### Tuning the density of Sn2TeS (P4/mmm) by pressure

We looked for the pressure at which the density of Sn2TeS (P4/mmm) comes to 5.884 g/cm³, allowing a tolerance of 0.010 g/cm³. Each run used PBE in VASP. Bear in mind that we can only look at 0, 0.5, 1 and 2 GPa, since those are the settings for which runs can be done here.

Starting from 0 GPa, the first result is 5.631 g/cm³. The value so far is too low. Since pressure raises the density, the next setting to try is 1 GPa, which gives 5.751 g/cm³. A straight-line estimate through the last two runs lands at about 2.11 GPa. Since 2 GPa is the nearest available setting, that was run next, giving 5.879 g/cm³. That is close enough to the target of 5.884 g/cm³, and the search ends.